Among 13 crystals of three elements, we search for one whose effective hole mass is 1.82 mₑ within 0.08 mₑ. The candidates are calculated one by one with PBE, using VASP 6.6.1. Earlier calculations provide the band gap of every candidate, as summarized in the following table.

| candidate | band gap (eV) |
|---|---|
| Al5As2P3 (Imm2) | 1.47 |
| Mg5TeSe4 (I-4m2) | 1.85 |
| Al7Sb5As2 (R3m) | 0.34 |
| ZrGe3O8 (C222) | 2.28 |
| Li6ZnO4 (P4_2/nmc) | 3.60 |
| Li7AgO4 (R-3m) | 2.20 |
| Al5BiSb4 (I-4m2) | 0.85 |
| TaFeSb (half-Heusler) | 0.86 |
| Ga3InN4 (R3m) | 0.45 |
| GaB2P3 (I-4m2) | 0.51 |
| AlAsO3 (R3m) | 3.80 |
| TlAg3Se2 (C2/m) | 0.34 |
| Sc5InN6 (Cm) | 1.13 |

To choose among the candidates, we relied on a trend seen in earlier results for crystals of three elements: a larger band gap mostly comes with a larger effective hole mass.

1. First we calculate Sc5InN6 and obtain 0.42 mₑ.
2. The result is below the target. We therefore pick Li6ZnO4, whose band gap is larger at 3.60 eV, and obtain 1.81 mₑ.

This is the crystal we were looking for, so the search ends here.